A search over share of Ag replaced by Au for a chosen lattice parameter a of AlAgO2 (P6_3/mmc)

The aim was to find the share of Ag replaced by Au at which the lattice parameter a of AlAgO2 (P6_3/mmc) reached 2.8940 Å, within 0.0010 Å. This was done with r2SCAN calculations in VASP 6.6.1. Runs were possible at 0, 25, 50, 75 and 100 % and at no intermediate or further settings.

The search began at 25 %, which gave 2.8845 Å. The value lay below the target, but one run did not indicate the direction of change. A second run at 0 % gave 2.8793 Å.

A linear estimate from the last two runs put the target at about 71 %, so the next run was made at the nearest available setting, 75 %. It gave 2.8944 Å. At 75 % the result, 2.8944 Å, met the target, so no further runs were needed beyond these three runs.